This example shows how to search for the biaxial strain in the (100) plane that brings the density of Ba2ScVN4 (P4mm) to 5.320 g/cm³, within 0.010 g/cm³. Each run is a PBE calculation in VASP 6.6.1. Only the following settings are available for the runs: -3.6, -2.4, -1.2 and 0 %.

At -3.6 %, the first run comes out at 5.520 g/cm³. With the value currently too high, we can use the fact that stretching a crystal usually lowers its density. This points us to -1.2 %, which gives 5.386 g/cm³. A linear estimate from the last two runs points to about 0.0 %. The nearest setting we can use is 0 %, and it gives 5.326 g/cm³. This is near enough to 5.320 g/cm³, so we stop after three runs.